Locating a crystal with a given mean nearest-neighbour distance among crystals of four elements

Using MACE with MACE-MPA-0, we calculate the mean nearest-neighbour distance of 15 crystals of four elements, one at a time, looking for a value of 2.2203 Å within 0.0300 Å. Each candidate is listed below together with its mean atomic mass, which is known in advance.

```json
[
  {"candidate": "CdPbTe2O6 (Pm)", "mean atomic mass (u)": 67.08},
  {"candidate": "Hf3SiGe2O12 (P2)", "mean atomic mass (u)": 50.04},
  {"candidate": "BaSnSO6 (F-43m)", "mean atomic mass (u)": 42.68},
  {"candidate": "ZrNb2WN4 (P3m1)", "mean atomic mass (u)": 64.61},
  {"candidate": "Ti2CoPdSi4 (Pm)", "mean atomic mass (u)": 46.68},
  {"candidate": "YbBi2ClO4 (P4/mmm)", "mean atomic mass (u)": 86.31},
  {"candidate": "YSc3AlN5 (I4mm)", "mean atomic mass (u)": 32.08},
  {"candidate": "Sr4TiRuO8 (Cmmm)", "mean atomic mass (u)": 44.81},
  {"candidate": "LaLuZr2O7 (Imma)", "mean atomic mass (u)": 55.30},
  {"candidate": "Rb2NaSbI6 (P4/mmm)", "mean atomic mass (u)": 107.71},
  {"candidate": "TiNiPt2Si4 (Pm)", "mean atomic mass (u)": 76.13},
  {"candidate": "AlGaFe4B4 (Cmmm)", "mean atomic mass (u)": 36.33},
  {"candidate": "KLuZr2O6 (Pmm2)", "mean atomic mass (u)": 49.25},
  {"candidate": "LiMgGa2Ge2 (P3m1)", "mean atomic mass (u)": 52.66},
  {"candidate": "Zn2Cd4Se5S (P3m1)", "mean atomic mass (u)": 83.94}
]
```

Among crystals of four elements, a higher mean atomic mass has mostly gone with a larger mean nearest-neighbour distance in earlier results. This helps us decide which candidate to try.

Our first candidate, TiNiPt2Si4, gives 2.4262 Å. Since the value is too high, we try ZrNb2WN4, whose mean atomic mass is lower at 64.61 u. The result is 2.2120 Å. That is within the tolerance, so the search ends here after two runs.